Calculations with PBE+U in VASP 6.6.1 were made for one candidate after another, to find among 10 crystals that contain oxygen one with a volume per atom of 10.59 Å³ within 0.20 Å³. The table below gave the known mean atomic mass of each candidate.

| candidate | mean atomic mass (u) |
|---|---|
| V2CrCoO8 (C2/m) | 28.40 |
| LiV3O2F6 (P2_1/c) | 25.48 |
| Fe5B3O9F (Cm) | 26.37 |
| Mn2Sn2O7 (Fd-3m) | 41.75 |
| MnFe6Ge2O9 (I4/mmm) | 37.74 |
| Ba2CrSO6 (I4/mmm) | 45.47 |
| FeHg3OF6 (P6_3mc) | 71.60 |
| CdFe4O7 (C2/c) | 37.32 |
| BaVI6O18 (P1) | 47.60 |
| Na2Mn2Sb2O7 (P-3m1) | 39.34 |

Earlier results for crystals that contain oxygen had shown that those with a higher mean atomic mass mostly had a larger volume per atom. This guided the choice of candidates. First, Ba2CrSO6 was calculated, giving 12.69 Å³. This was too high, so a crystal with a lower mean atomic mass came next: CdFe4O7, with 37.32 u. It gave 14.37 Å³. CdFe4O7 did not follow the expected trend. Its result lay further from the target, showing that more than the mean atomic mass mattered, and the search continued from there. Since the value was above the target, the search moved to a lower mean atomic mass with Fe5B3O9F, at 26.37 u, which gave 10.66 Å³. With this result, the crystal that had been sought was found after three runs.